## The substitution energy of copper-doped crystals that contain silicon and a search for a chosen value

The question here was which of the 14 copper-doped crystals that contain silicon reaches a substitution energy of 1.60 eV to within 0.04 eV. I used PBE in the unnamed code and calculated the candidates one after the other.

I started from earlier calculations of the change in volume per atom, which I collected for all candidates in this table:

```json
[
  {"candidate": "MgHfSi2O7", "crystal structure": "C2", "defect": "Cu-doped, cell of 44 atoms", "change in volume (%)": 0.329},
  {"candidate": "Co3NiSi8", "crystal structure": "I4/mmm", "defect": "Cu-doped, cell of 48 atoms", "change in volume (%)": 0.464},
  {"candidate": "NiPtSi2", "crystal structure": "Pmc2_1", "defect": "Cu-doped, cell of 32 atoms", "change in volume (%)": 0.730},
  {"candidate": "Co3Ni2Si10", "crystal structure": "C2/m", "defect": "Cu-doped, cell of 30 atoms", "change in volume (%)": 0.856},
  {"candidate": "Ti3NbSi2Ge2", "crystal structure": "Pm", "defect": "Cu-doped, cell of 32 atoms", "change in volume (%)": -0.873},
  {"candidate": "RuSi", "crystal structure": "P2_13", "defect": "Cu-doped, cell of 64 atoms", "change in volume (%)": -0.250},
  {"candidate": "Pt4Si3Ge", "crystal structure": "Pm", "defect": "Cu-doped, cell of 32 atoms", "change in volume (%)": -0.629},
  {"candidate": "NiPdPt2Si4", "crystal structure": "Pm", "defect": "Cu-doped, cell of 32 atoms", "change in volume (%)": 0.681},
  {"candidate": "NiSi2", "crystal structure": "fluorite", "defect": "Cu-doped, cell of 24 atoms", "change in volume (%)": 1.676},
  {"candidate": "CoPtSi2", "crystal structure": "Pmc2_1", "defect": "Cu-doped, cell of 32 atoms", "change in volume (%)": 0.752},
  {"candidate": "CoNi3Si8", "crystal structure": "Cmmm", "defect": "Cu-doped, cell of 24 atoms", "change in volume (%)": 1.680},
  {"candidate": "Ni8Si3Ge5", "crystal structure": "Pm", "defect": "Cu-doped, cell of 32 atoms", "change in volume (%)": -0.676},
  {"candidate": "Co2Ni2Si7Ge", "crystal structure": "Fmm2", "defect": "Cu-doped, cell of 24 atoms", "change in volume (%)": 0.100},
  {"candidate": "CoSi2", "crystal structure": "fluorite", "defect": "Cu-doped, cell of 24 atoms", "change in volume (%)": 1.236}
]
```

Since earlier results for copper-doped crystals that contain silicon show that a larger change in volume per atom mostly means a higher substitution energy, I used the change in volume per atom to decide where to look next.

I started with Cu-doped Co3NiSi8, which gave 1.40 eV. Since the result was below the target, I moved to a larger change in volume per atom and tried Cu-doped NiPdPt2Si4 (0.681 %), which gave 1.14 eV. Against my expectation, Cu-doped NiPdPt2Si4 moved the result away from the target. So other things besides the change in volume per atom must play a role, and I carried on. To bring the result up, I went to Cu-doped Co3Ni2Si10, which has a larger change in volume per atom (0.856 %). Its result was 1.58 eV. I took this crystal as the answer, having made three runs.